The biaxial strain in the (111) plane giving BaSrTi2O6 (Fm-3m) an in-plane stress of 5.1 GPa (within 0.6 GPa) is sought. Each run uses MACE-MPA-0 in MACE 0.3.16. Runs are available only at -1.5, -0.75, +0.75 and +1.5 %.

Initial setting -0.75 %, result -2.9 GPa.

Value so far is too low. Since more stretching needs more tensile stress, the next setting is +0.75 %, which gives 2.7 GPa.

From a linear fit to the last two runs, target near +1.39 %. Closest setting +1.5 % gives 5.3 GPa.

This is within the tolerance around the target of 5.1 GPa, so the search ends here after three runs.

For reference, the runs in the order performed:

| strain (%) | in-plane stress (GPa) |
|---|---|
| -0.75 | -2.9 |
| 0.75 | 2.7 |
| 1.5 | 5.3 |